Aim: to find which of 11 crystals of space group Pm has an effective hole mass of 0.53 mₑ, within 0.04 mₑ. The effective hole mass is calculated with LDA in SIESTA, one candidate at a time. No relaxation was performed at this stage. The structures had already been relaxed with PBE. The candidates and their band gap, as obtained in earlier calculations, are set out below.

```
candidate   band gap (eV)
ZrSi4GeN8             2.3
AlIn2BN4              0.9
Ba2SrTi3O9            2.2
ScGa2BP4              0.5
MgZn7O8               1.1
AlGaIn2N4             0.7
GaInB2N4              1.9
AlIn5P6               0.7
AlGa5P6               1.5
ScAlIn2N4             1.2
CsRbCdSnI6            0.8
```

Within crystals of space group Pm, the band gap and the effective hole mass have so far tended to rise together, those with a larger band gap mostly having a larger effective hole mass. This informs the selection.

First to be calculated is AlIn2BN4, with 0.43 mₑ.

The result falls short of the target. The next candidate therefore has a larger band gap: MgZn7O8 (1.1 eV), which gives 0.55 mₑ.

The result matches the target of 0.53 mₑ, so this crystal is the one looked for, found after two runs.